# Finding the strain along [010] under uniaxial stress that gives WMo2Si5Ge (Cm) the wanted mean nearest-neighbour distance

For WMo2Si5Ge (Cm), I'm looking for the strain along [010] under uniaxial stress that gives a mean nearest-neighbour distance of 2.596 Å ± 0.001 Å, using MACE-MPA-0 in MACE 0.3.16. Calculations were possible at -3.6, -2.4, -1.2 and 0 %, and at no other settings.

Starting point 0 %, result 2.599 Å. Stretching a crystal usually moves its atoms apart. Given that the value is too high, -2.4 % is the sensible next setting, and it gives 2.579 Å.

Target is somewhere between -2.4 % and 0 %. Next run at -1.2 %: 2.596 Å. That meets the target of 2.596 Å within the tolerance. The search is finished.